**The mean nearest-neighbour distance of Li4GeCO6 (C2) as a function of pressure**

The question here is which pressure gives Li4GeCO6 (C2) a mean nearest-neighbour distance of 1.611 Å, within 0.002 Å, and we settled it with r2SCAN calculations in VASP. Calculations are available only at 0, 8, 12 and 16 GPa, so the answer is limited to these settings.

A first calculation at 0 GPa yields 1.641 Å. The value so far is too high, and since pressure usually brings the atoms closer together, the next run moved to 8 GPa, which gave 1.620 Å. A linear estimate from the last two runs points to about 11.4 GPa. We used 12 GPa, as near to this as possible, and found 1.610 Å. The target, 1.611 Å, is thus reached within the tolerance after three runs, and the search ends.